# Finding the biaxial strain in the (001) plane that gives MgTl (CsCl type) the wanted mean nearest-neighbour distance

We looked for the biaxial strain in the (001) plane at which the mean nearest-neighbour distance of MgTl (CsCl type) comes to 3.1421 Å, give or take 0.0010 Å. All runs were done with PBEsol in VASP. Keep in mind that results exist only at -0.75, 0, +0.75 and +1.5 %.

We start at 0 %, which gives 3.1318 Å. So far the result is too low. We know that stretching a crystal usually moves its atoms apart, so the search moves to +0.75 %. That run gives 3.1416 Å. That is within the tolerance, so the search stops here.